Locating a desired value of electron affinity among films with (010) faces that contain oxygen

To find which of 12 films with (010) faces that contain oxygen reaches an electron affinity of 6.4 eV to within 0.2 eV, candidates were calculated in turn using PBE as implemented in GPAW. For each candidate, the band gap had already been calculated. These values are as follows.

```
candidate       crystal structure                     film  band gap (eV)
MgZn2O3(010)                    –  15 Å, Zn at the surface            1.6
MgHf2O5(010)                 Cmcm                   10.3 Å            3.6
Cs3ClO(010)                  Pnma                    6.7 Å            0.9
TiTaO4(010)                  Cmmm                    3.4 Å            0.3
Ba2LaTaO6(010)               C2/m                    9.2 Å            2.0
NbAlO4(010)                  Cmmm                    9.9 Å            1.5
LiPbIO(010)                  C2/m                    4.1 Å            3.1
Au2O3(010)                   Fdd2                   13.0 Å            0.2
TaNbO5(010)                P2_1/m                    3.9 Å            2.7
Ta2O5(010)                   Cmmm                    6.6 Å            1.9
GeO2(010)                    Pbcn                    8.1 Å            1.3
SiGeO4(010)                  Cmmm                    9.3 Å            1.8
```

In earlier results for films with (010) faces that contain oxygen, the electron affinity mostly falls as the band gap rises, and this relation guided which candidate came next.

The first candidate is SiGeO4(010), whose electron affinity comes out as 5.7 eV.

Since the value falls short of the target, the next candidate is GeO2(010), whose band gap is smaller at 1.3 eV. Its result is 6.5 eV.

Its result meets the target of 6.4 eV within the tolerance, which identifies it as the crystal sought.